# Searching crystals of space group R3m for a given minimum direct gap

Which of the 13 crystals of space group R3m has a minimum direct gap of 1.182 eV, give or take 0.100 eV? I checked one candidate at a time with PBE calculations in CP2K 2026.2. From calculations done before, the volume per atom of each candidate is as follows:

```
candidate	volume per atom (Å³)
ScZnAlO4	11.135
LiCuBrCl	22.519
MgHgS2	25.351
BaSrZr2O6	15.033
YAlN2	14.507
Al4As3P	22.961
ScAlSb2	33.285
AlBAsN	12.661
BaZrHfSnO6	14.980
Al4SbAsP2	23.746
Zn5Se2S3	21.665
InBSbP	22.569
Al4GaP5	20.944
```

Among crystals of space group R3m, a larger volume per atom has mostly gone with a smaller minimum direct gap in earlier results. That steered which candidate I picked next. The first candidate was Al4GaP5, and its minimum direct gap came out as 2.090 eV. With the result too high, MgHgS2 came next because of its larger volume per atom (25.351 Å³). It gave 0.638 eV. Drawing a straight line through the last two points suggests a volume per atom of roughly 23.700 Å³. The closest remaining candidate is Al4SbAsP2, at 23.746 Å³, which gave 0.558 eV. That moved away from the target. So for Al4SbAsP2 the volume per atom alone doesn't decide it. Since the result was too low, I moved to a crystal with a smaller volume per atom, Zn5Se2S3 (21.665 Å³), and got 1.321 eV. A straight line through the last two results puts the target at a volume per atom of about 22.044 Å³. Of the candidates left, LiCuBrCl comes nearest (22.519 Å³), and it gave 1.130 eV. Since this is within the tolerance, this crystal is the answer, found after five runs.